We're looking among 12 crystals of space group Fm-3m for one with a band gap of 3.612 eV, give or take 0.200 eV. Each candidate is calculated with r2SCAN in the unnamed code, one after the other.

So before starting, here is the formation energy of each candidate, as found in earlier calculations.

\begin{tabular}{lr}
\hline
candidate & formation energy (eV/atom) \\
\hline
Cs2CuBiCl6 & -1.5577 \\
In2Ni6C & -0.1217 \\
KLaHf2O6 & -3.4498 \\
La2TiZnO6 & -3.1846 \\
AlPt7 & -0.3535 \\
Cs2LiLaCl6 & -2.4680 \\
K6MnCl8 & -2.1198 \\
KNb2BiO6 & -2.2831 \\
Ba2TlRuO6 & -1.9118 \\
KSn2BiO6 & -1.5501 \\
CaTiF6 & -3.9163 \\
MnNi6O8 & -1.2882 \\
\hline
\end{tabular}

We can lean on what is known for crystals of space group Fm-3m. There, those with a higher formation energy have mostly shown a smaller band gap, and this guides the choice.

Let's begin with MnNi6O8. Its band gap is 0.967 eV. Too low. We go to a lower formation energy and take La2TiZnO6, whose formation energy is -3.1846 eV/atom. That gives 2.885 eV. Fitting a straight line through the last two results gives a formation energy near -3.9034 eV/atom. We pick CaTiF6, at -3.9163 eV/atom, the nearest one left, and get 5.390 eV. The linear estimate says a formation energy of about -3.3970 eV/atom. The best match left is KLaHf2O6, with -3.4498 eV/atom, and it comes out at 3.190 eV. We've now done four runs, and it's worth stepping back. The pattern in the results, together with the search rule, points to a formation energy between -3.9163 eV/atom and -3.4498 eV/atom. When we check the candidates we haven't run yet, none of them has a value there. So we stop here without a match, and the closest result remains 3.190 eV for KLaHf2O6.